Search among 14 crystals that contain strontium for a Debye temperature of 626.6 K within 10.0 K, calculating one candidate at a time with PBEsol in the unnamed plane-wave code.

The volume per atom of each candidate is known from earlier calculations.

| candidate | structure | volume per atom (Å³) |
|---|---|---|
| SrO | NiAs type | 16.5 |
| Sr2ScNbO6 | P4/mmm | 13.1 |
| BaSrO2 | P-6m2 | 18.2 |
| SrZnSn2O6 | R3 | 12.8 |
| Sr2Ca2BiSbO | I4mm | 27.4 |
| Sr2TiNbO6 | P4/mmm | 12.4 |
| Sr2Au2AsP | P-6m2 | 23.3 |
| Ba2SrSi6 | C2/m | 23.9 |
| Sr3LiAsO6 | R-3c | 12.9 |
| SrGa2Ge2O8 | P-3 | 15.2 |
| Sr4TiSnO8 | C2/m | 14.0 |
| Ba2SrO3 | Cmcm | 18.7 |
| SrAlGaGe2O8 | P3 | 14.9 |
| SrTaNO2 | Pmc2_1 | 13.1 |

The choice is guided by earlier results for crystals that contain strontium: where the volume per atom is larger, the Debye temperature is mostly lower.

1. Sr2ScNbO6 first: 585.6 K.
2. The value lies below the target, and a candidate with a smaller volume per atom is taken: Sr2TiNbO6 (12.4 Å³), which gives 621.6 K.

This is the crystal sought, found after two runs.